## Finding the pressure that gives MgZn4O5 (I-4m2) a chosen density

Calculations with rigid-ion Morse in LAMMPS are used to find the pressure at which the density of MgZn4O5 (I-4m2) comes to 5.41 g/cm³, within 0.01 g/cm³. The available runs cover 0, 2.5, 5 and 7.5 GPa and nothing in between.

The search opens at 0 GPa, where the result is 5.17 g/cm³. The value so far is too low. Since pressure raises the density, the next setting to try is 2.5 GPa, which gives 5.26 g/cm³. Treating the change between the last two runs as linear, we expect the target near 6.7 GPa. The run at 7.5 GPa, the nearest available, gives 5.41 g/cm³. This result falls inside the tolerance, and the search stops here.